We now ask which of 14 crystals that contain gallium has a volume per atom of 24.92 Å³, within 0.90 Å³. The volume per atom is calculated with PBEsol in VASP 6.6.1, one candidate at a time. Each candidate comes with a known mean atomic mass, listed here.

```json
[
  {"candidate": "AlGa3O6", "structure": "R3", "mean atomic mass (u)": 33.21},
  {"candidate": "GaAlN2", "structure": "Cm", "mean atomic mass (u)": 31.18},
  {"candidate": "Ga2InN3", "structure": "P3m1", "mean atomic mass (u)": 49.38},
  {"candidate": "Rh3GaC", "structure": "Pm-3m", "mean atomic mass (u)": 78.09},
  {"candidate": "Ga3InN4", "structure": "Cm", "mean atomic mass (u)": 47.50},
  {"candidate": "GaN", "structure": "P3m1", "mean atomic mass (u)": 41.87},
  {"candidate": "Ga2AsP", "structure": "Cm", "mean atomic mass (u)": 61.34},
  {"candidate": "CsGa", "structure": "Fd-3m", "mean atomic mass (u)": 101.32},
  {"candidate": "Na3Ga", "structure": "ReO3 type", "mean atomic mass (u)": 34.67},
  {"candidate": "GaAlAs2", "structure": "Pc", "mean atomic mass (u)": 61.64},
  {"candidate": "GaAl3N4", "structure": "Cmc2_1", "mean atomic mass (u)": 25.84},
  {"candidate": "GaInP2", "structure": "P-4m2", "mean atomic mass (u)": 61.62},
  {"candidate": "GaSn3", "structure": "I4/mmm", "mean atomic mass (u)": 106.46},
  {"candidate": "GaTl2As3", "structure": "I-4m2", "mean atomic mass (u)": 117.21}
]
```

Earlier results for crystals that contain gallium show that those with a higher mean atomic mass mostly have a larger volume per atom. We use this to guide the choice of candidates.

1. The calculation for GaInP2 comes first and gives 22.64 Å³.
2. Since the value is too low, the next candidate should have a higher mean atomic mass. We take GaAlAs2, with 61.64 u, which gives 22.77 Å³.
3. The result is below the target. We therefore choose a candidate with a higher mean atomic mass, namely Rh3GaC at 78.09 u, and obtain 12.76 Å³.
4. This result for Rh3GaC lies further from the target, which the rule of thumb did not predict. So the mean atomic mass is only part of the picture, and we carry on. We are below the target, and a crystal with a higher mean atomic mass comes next: GaSn3, at 106.46 u. Its result is 24.68 Å³.

The value for GaSn3, 24.68 Å³, lies within the tolerance, and we stop after four runs.